## Finding the right biaxial strain in the (0001) plane for a chosen volume per atom in Al3B3SbP2N3 (P31m)

At which biaxial strain in the (0001) plane does the volume per atom of Al3B3SbP2N3 (P31m) reach 12.1 Å³, to within 0.1 Å³? Calculations with PBEsol in VASP 6.6.1 can answer that. Not every setting is open to calculation. Runs can be carried out at -0.75, 0, +0.75 and +1.5 % only.

The first run, at 0 %, gives 12.3 Å³. The result so far is too high, and physics points the way: stretching a crystal usually gives it more volume. Moving accordingly to −0.75 % gives 12.1 Å³. This lands close enough to the target of 12.1 Å³, and the search stops there.